The task was to find which of 14 crystals of three elements had a density of 4.67 g/cm³, within 0.08 g/cm³. The density was calculated with PBE+D3 in CP2K for one candidate at a time. The table below gives the mean atomic mass of every candidate, which was known beforehand.

| candidate | structure | mean atomic mass (u) |
|---|---|---|
| Al4SbAs3 | P3m1 | 57 |
| AlGa2As3 | I-4m2 | 65 |
| GaIn3N4 | P-43m | 59 |
| LiAlBr4 | P-4m2 | 59 |
| AlInP2 | Pmc2_1 | 51 |
| AgGaS2 | Ama2 | 60 |
| Ga6AsP5 | P3m1 | 54 |
| CsPbCl3 | cubic perovskite | 89 |
| Ca2OF2 | Cmmm | 27 |
| GaInSe2 | R3m | 86 |
| AgNO3 | R-3c | 34 |
| GaIn2P3 | P3m1 | 65 |
| Sn2Se3S | Pm | 84 |
| Sb2TeS2 | I4/mmm | 87 |

We used a trend seen in earlier results for crystals of three elements: a higher mean atomic mass mostly went with a higher density. The search began with Sn2Se3S. Its density was calculated as 5.41 g/cm³. Since the value was too high, the next candidate had a lower mean atomic mass. This was AlGa2As3, with a mean atomic mass of 65 u, and it gave 4.65 g/cm³. With this result close enough to 4.67 g/cm³, the search among the crystals was complete.